Which biaxial strain in the (010) plane brings LaAuO2 (Pnnm) to the set band gap

The question is at which biaxial strain in the (010) plane the band gap of LaAuO2 (Pnnm) comes to 2.663 eV, within 0.005 eV. It is settled by r2SCAN calculations run in VASP. Calculations are available at 0, +0.5, +1 and +1.5 % and at no other settings.

A first calculation at 0 % yields 2.627 eV.

Since the first run was at the end of the range and already came out too low, the search can move in one direction only. +0.5 % gives 2.661 eV. The search ends with this run, as the result lies within the tolerance.